Which of these 15 crystals of space group Pm reaches a formation energy of −0.47 eV/atom, within 0.07 eV/atom? Candidates are calculated singly with PBE in VASP. Start from volume per atom, known for each candidate from earlier calculations.

```
candidate     volume per atom (Å³)
SnPbTeS                     32.533
BaSrVSbO6                   17.537
In2Cu3PdSn2                 19.356
YAlIn2N4                    15.028
ReMo3Sb2S4                  19.338
HfTiNi2Si4                  14.398
Si2GePbO8                    9.968
BaZrAl4Si3Ge                21.288
Ge2Pb5C                     28.973
Hf3MoSi4                    16.438
GaAuH2O4                     9.386
Ge4BiSb3Te10                32.885
Cu2AgGe                     14.736
Si2GeN4                     11.282
YScAl4N6                    10.758
```

Use the trend found earlier for crystals of space group Pm: a larger volume per atom mostly means a higher formation energy. The first candidate is Si2GePbO8, with a formation energy of −1.76 eV/atom. This is too low, so a crystal with a larger volume per atom comes next: In2Cu3PdSn2, with a volume per atom of 19.356 Å³. It gives −0.03 eV/atom. The last two results, on a straight line, meet the target at a volume per atom of about 16.968 Å³. Nearest among those left: Hf3MoSi4, 16.438 Å³, giving −0.63 eV/atom. A straight line through the last two results puts the target at a volume per atom of about 17.216 Å³. Of the crystals left, BaSrVSbO6 comes nearest (17.537 Å³), and it gives −2.28 eV/atom. The value for BaSrVSbO6 is further off than before, against the rule of thumb. Volume per atom is not all that matters, and the search continues. Since the value is too low, ReMo3Sb2S4 follows, its volume per atom being larger at 19.338 Å³. It yields −0.44 eV/atom. This is the crystal sought, found after five runs.